# Finding the share of N replaced by O that gives Sc3Al2GaN6 (Cm) a chosen lattice parameter b

The goal is to find the share of N replaced by O that gives Sc3Al2GaN6 (Cm) a lattice parameter b of 3.3629 Å, within 0.0020 Å. Calculations with PET-MAD-S 1.6 in UPET 0.3.1 are used for this. Results can be computed for 0, 5.56, 8.33 and 16.67 %, but not for any other setting.

The first run, at 0 %, gives 3.3561 Å.

The first result, taken at the outermost setting, was under the target. The search can only move one way from there, so 5.56 % followed, giving 3.3622 Å. The result matches 3.3629 Å within the tolerance. So the search stops after two runs.